Using PBE in VASP 6.6.1, we search for the strain along [0001] under uniaxial stress at which the uniaxial stress of Ni2H (R-3m) comes to −2.349 GPa, allowing a deviation of 0.200 GPa. We can run the calculation only at -1, -0.5, +0.5 and +1 %.

The search opens with a run at −0.5 %. It yields −1.206 GPa. The value so far is too high. Since more stretching needs more tensile stress, the next run moves to −1 %, which gives −2.433 GPa. The result is close enough to the target of −2.349 GPa, so no further run is needed. Interpolating between the runs, we expect exactly −2.349 GPa at about −0.966 %.